# Finding the pressure at which Se (P3_221) reaches a target mean nearest-neighbour distance

I looked for the pressure that brings the mean nearest-neighbour distance of Se (P3_221) to 2.4357 Å, within 0.0004 Å, using PET-OMat-S+D3(BJ) in UPET and trying one setting after another. I should add that I can only run the calculations at 0, 0.5, 1 and 1.5 GPa and at nothing in between.

At 0 GPa, the first calculation came out at 2.4325 Å. Since the starting run sat at the extreme end of the range and its result was already too low, the search could only move the other way. I tried 1 GPa next and got 2.4389 Å.

A linear estimate from the last two runs gives roughly 0.50 GPa, and since 0.5 GPa is the nearest available setting, I ran that and obtained 2.4357 Å. Since this lies within the tolerance, the search was complete after three runs.